Screening crystals of space group C2/m for a prescribed effective electron mass

This search goes through 11 crystals of space group C2/m to find an effective electron mass of 0.98 mₑ within 0.02 mₑ. The calculations use rev-vdW-DF2 in VASP 6.6.1, one candidate at a time. The band gap of each candidate is known from earlier calculations. The values are listed below.

| candidate | band gap (eV) |
|---|---|
| In2TeSe | 0.4 |
| Bi2S3 | 0.5 |
| InSe | 0.6 |
| SnPO3 | 1.9 |
| B2PN | 0.4 |
| SnPbBr4 | 2.0 |
| GaB3N4 | 1.5 |
| GaSe | 0.5 |
| AlCl3 | 5.0 |
| BiBr | 0.5 |
| AlSe | 1.3 |

Earlier results for crystals of space group C2/m show that those with a larger band gap mostly have a larger effective electron mass. This guides the choice among the candidates. The first candidate is BiBr, with an effective electron mass of 0.17 mₑ. The result is below the target. A larger band gap is chosen next: SnPbBr4, with 2.0 eV, which gives 0.42 mₑ. Since the value is too low, AlCl3 is taken next for its larger band gap of 5.0 eV. The result is 0.98 mₑ. The crystal therefore meets the target. No further candidates were examined.